## Target electron affinity for ZnS (wurtzite): search over thickness of a film with (10-10) faces

At which thickness of a film with (10-10) faces does the electron affinity of ZnS (wurtzite) come to 3.64 eV, within 0.01 eV? Calculations with PBE in GPAW are used to answer this. The crystal structures had been relaxed beforehand with PBEsol. Calculations are available only at the following settings: 6.6, 9.8, 13.1 and 16.4 Å.

The search starts at 6.6 Å, with a result of 3.52 eV. The first run used the extreme setting at one end of the available range, and its value was already too low. Only settings on one side of it could therefore raise the value, and the next run used 13.1 Å, which gave 3.64 eV. This meets the target within the tolerance. In total, two runs were needed.